The lattice parameter a of InP (zinc blende) is to reach 6.0122 Å within 0.0100 Å. The share of P replaced by As needed is found by calculations with r2SCAN in VASP 6.6.1. Runs are possible only at 0, 25, 50, 75 and 100 %.

Run 1 at 75 %: 6.0566 Å. Too high. One run does not show which way to go, so a second run at 50 %: 6.0052 Å. The search is complete after two runs, as this result lies within tolerance.